Target: a density of states near the Fermi level of 1.35 states/eV per atom, within 0.04 states/eV per atom, among 13 crystals that contain ruthenium. Each candidate is calculated in turn with PBEsol in VASP. Below are the candidates with their mean nearest-neighbour distance, obtained in earlier calculations.

| candidate | mean nearest-neighbour distance (Å) |
|---|---|
| NiAgRu2 (R-3m) | 2.556 |
| Ca2TiRuO6 (P4/mmm) | 2.066 |
| Co2CuRu (C2/m) | 2.505 |
| RuWC (R3m) | 2.105 |
| HfRuN2 (P4/mmm) | 2.190 |
| Ru3Si (Fm-3m) | 2.581 |
| NiRu2 (P-62m) | 2.565 |
| CrRu3N4 (P-6m2) | 2.034 |
| Pd3RuSi3Ge (R3) | 2.508 |
| CoRu3 (Imm2) | 2.561 |
| CoNiRu2 (R-3m) | 2.542 |
| NiPtRu2Si4 (Pm) | 2.372 |
| Ti2Ru2CN (I-4m2) | 2.029 |

Earlier results for crystals that contain ruthenium show that those with a larger mean nearest-neighbour distance mostly have a higher density of states near the Fermi level. This guides the choice of candidates.

A first calculation for NiPtRu2Si4 returns 0.21 states/eV per atom. The value is below target. A larger mean nearest-neighbour distance should help, so Ru3Si (mean nearest-neighbour distance 2.581 Å) was run next and gives 1.34 states/eV per atom. This is the crystal the search was looking for, so it ends here.